### Target mean nearest-neighbour distance within crystals that contain sulfur

The search covers 11 crystals that contain sulfur. Its aim is a mean nearest-neighbour distance of 2.639 Å, within 0.009 Å. Each step is one calculation with r2SCAN+rVV10 in VASP.

The candidates and their known mean atomic masses are listed below.

<table>
<tr><th>candidate</th><th>structure</th><th>mean atomic mass (u)</th></tr>
<tr><td>GeSeS</td><td>P6_3mc</td><td>61.22</td></tr>
<tr><td>Cs2S3</td><td>Cmc2_1</td><td>72.40</td></tr>
<tr><td>Al2SeS</td><td>P-6m2</td><td>41.25</td></tr>
<tr><td>ScAgS2</td><td>P-42_1m</td><td>54.24</td></tr>
<tr><td>Hg3Bi2S2Cl8</td><td>C2/m</td><td>91.16</td></tr>
<tr><td>PdMoS4</td><td>Imma</td><td>55.10</td></tr>
<tr><td>SnS2</td><td>Fd-3m</td><td>60.94</td></tr>
<tr><td>SnS</td><td>Cmcm</td><td>75.38</td></tr>
<tr><td>Mo4Te6SeS</td><td>P3m1</td><td>105.04</td></tr>
<tr><td>MoSeS</td><td>P-6m2</td><td>68.99</td></tr>
<tr><td>Hf2TiSe4S2</td><td>P-3m1</td><td>87.21</td></tr>
</table>

Earlier results for crystals that contain sulfur show a trend. Those with a higher mean atomic mass mostly have a larger mean nearest-neighbour distance. This guides the choice of candidate. Candidate one is SnS. The calculated value is 2.575 Å. This is below the target. The next candidate should have a higher mean atomic mass. The choice is Hf2TiSe4S2 (87.21 u), which gives 2.589 Å. A result that is too low calls for a higher mean atomic mass. The candidate Hg3Bi2S2Cl8 has 91.16 u. It yields 2.591 Å. The value is too low. The search moves to a higher mean atomic mass. For Mo4Te6SeS, with 105.04 u, the result is 2.645 Å. This crystal is the one that was looked for.